Locating a wanted formation energy among crystals that contain tin

We look for the crystal among 10 crystals that contain tin whose formation energy is -2.5163 eV/atom, within 0.1000 eV/atom, and calculate the formation energy of one candidate at a time with r2SCAN in the unnamed plane-wave code. Earlier calculations supply the mean nearest-neighbour distance for all candidates, and the table below lists them.

\begin{tabular}{lr}
\hline
candidate & mean nearest-neighbour distance (Å) \\
\hline
Sr2TiSnO6 (I4/m) & 2.099 \\
SnTeS (R3m) & 2.814 \\
Ba2SrSn3O9 (Cmmm) & 2.217 \\
SrSnO3 (R-3c) & 2.148 \\
CaRu4Sn6 (I-42m) & 2.661 \\
AgSn3 (P-3m1) & 3.088 \\
Si5SnAs8 (Pm) & 2.373 \\
Cu3Sn2Bi3 (P4mm) & 2.935 \\
HgSnPb2 (Cm) & 3.192 \\
La5Sn3 (P6\_3/mcm) & 3.306 \\
\hline
\end{tabular}

Among crystals that contain tin, a larger mean nearest-neighbour distance mostly goes with a higher formation energy, as earlier results show. The search uses this to pick candidates.

We begin with Sr2TiSnO6 and obtain -2.9637 eV/atom.

To raise the result, the next candidate is SrSnO3, whose mean nearest-neighbour distance of 2.148 Å is larger. It gives -2.4795 eV/atom.

This crystal fits the target of -2.5163 eV/atom, and the search concludes after two runs in total.